Runs with r2SCAN in VASP 6.6.1 determine at which biaxial strain in the (11-20) plane the mean nearest-neighbour distance of GaAs (wurtzite) comes to 2.43 Å, within 0.01 Å. Runs are possible only at the following settings: -3, -1.5, 0, +1.5 and +3 %.

At +3 % the result is 2.47 Å. The current value is too high. It is known that stretching a crystal usually moves its atoms apart. The next setting is therefore 0 %, giving 2.45 Å. A straight line through the last two runs reaches the target at about -3.0 %. The nearest available setting, -3 %, gives 2.41 Å. Taking the last two runs as a straight line, the target falls at about -1.5 %. The closest setting available, -1.5 %, yields 2.43 Å. This is within the tolerance. The search is complete after four runs.